Which biaxial strain in the (110) plane gives Rh (fcc) the right Fermi velocity

So, for Rh (fcc): which biaxial strain in the (110) plane brings its Fermi velocity to 6.427 ×10⁵ m/s, to within 0.010 ×10⁵ m/s? We'll work it out with r2SCAN, using the unnamed plane-wave code. Keep in mind that the choices are -2, -1, 0, +1 and +2 %. We can't do a run at any other setting.

We start at 0 % and get 6.314 ×10⁵ m/s. We're under the target. To see which way things go, we try -2 %, and that gives 6.430 ×10⁵ m/s. That lands inside the tolerance around the target of 6.427 ×10⁵ m/s, so we stop. For the record, interpolation between the runs puts exactly 6.427 ×10⁵ m/s at about -1.95 %.